## Searching crystals that contain silicon for a given band gap

Which of 13 crystals that contain silicon has a band gap of 5.71 eV, within 0.20 eV? This is answered by calculating the band gap of one candidate at a time, with LAK in VASP 6.6.1. The calculations use structures that had first been relaxed with PBE.

The search uses the mean atomic mass of each candidate, already known and given in this table.

<table>
<tr><th>candidate</th><th>mean atomic mass (u)</th></tr>
<tr><td>CoPd3Si8 (Cmmm)</td><td>50.2</td></tr>
<tr><td>Si3Ge3N8 (R-3m)</td><td>29.6</td></tr>
<tr><td>SiGeS4 (I-4)</td><td>38.2</td></tr>
<tr><td>SiO2 (P4_32_12)</td><td>20.0</td></tr>
<tr><td>Si5GeC6 (P31m)</td><td>23.8</td></tr>
<tr><td>FeSi (CsCl type)</td><td>42.0</td></tr>
<tr><td>NiIr2Si6 (P-3m1)</td><td>68.0</td></tr>
<tr><td>Pd2Si3 (P-3m1)</td><td>59.4</td></tr>
<tr><td>LaTaSi2O8 (I-4)</td><td>42.0</td></tr>
<tr><td>Ti2TaSiC2 (P6_3mc)</td><td>54.8</td></tr>
<tr><td>SiGe (R-3m)</td><td>50.4</td></tr>
<tr><td>Si3Ge2C5 (P3m1)</td><td>29.0</td></tr>
<tr><td>Si3GeO8 (Pmmm)</td><td>23.7</td></tr>
</table>

Within crystals that contain silicon, previous results show an opposite trend between the two properties: as the mean atomic mass increases, the band gap mostly decreases. The next candidate is chosen with this in mind.

FeSi is calculated first, with a result of 0.00 eV. That is below the target. The next candidate therefore has a lower mean atomic mass: SiO2, at 20.0 u, which gives 5.80 eV. This crystal fits the search, and no further candidates are needed.